### Uniaxial stress of FeCoNi2 (Pmm2) as a function of strain along [001] under uniaxial stress

Task: find the strain along [001] under uniaxial stress at which the uniaxial stress of FeCoNi2 (Pmm2) reaches 1.954 GPa, within 0.200 GPa. Calculations with PBE in VASP. Runs are available only at -1, -0.5, +0.5 and +1 %.

The first calculation, at -1 %, gives -2.178 GPa.
Value so far is too low. Since more stretching needs more tensile stress, the next setting is +0.5 %, which gives 1.021 GPa.
From a linear fit to the last two runs, target near +0.94 %. Closest setting +1 % gives 2.011 GPa.
That meets the tolerance. No further runs needed.